Target: a lattice parameter c of 7.70 Å for TiAlBi2O6 (I4/m), with a tolerance of 0.01 Å. We vary the pressure and calculate each case with LDA in VASP. Any run has to use one of 0, 3, 6 and 12 GPa. Settings in between are not available.

Starting from 0 GPa, we obtain 7.82 Å. The value so far is too high. Since pressure usually shortens the lattice parameters, the next setting to try is 6 GPa, and it gives 7.76 Å.

From the last two runs, a straight line gives about 12.0 GPa. Closest available is 12 GPa, which gives 7.70 Å. This is close enough to 7.70 Å, within the tolerance. The search ends after three runs.